We searched for the biaxial strain in the (001) plane that brings the density of SrTa2Bi2O9 (I4/mmm) to 9.19 g/cm³ within 0.02 g/cm³, using PBEsol in VASP 6.6.1. The calculations are limited to -3, -2, -1 and 0 %.

At -3 %, the starting value is 9.24 g/cm³. So far the result is too high, and stretching a crystal usually lowers its density. The search therefore moves to -1 %, with 9.07 g/cm³.

From a straight line through the last two runs, the estimate is -2.4 %. The run at -2 %, nearest to it, gives 9.15 g/cm³. The search ends without a match. The target, 9.19 g/cm³, lies between the results for the neighbouring settings -3 % and -2 %, yet both miss it by more than the tolerance. -2 % comes closest, at 9.15 g/cm³. Linear interpolation puts the target near -2.4 %.

All runs, in the order made:

| strain (%) | density (g/cm³) |
|---|---|
| -3 | 9.24 |
| -1 | 9.07 |
| -2 | 9.15 |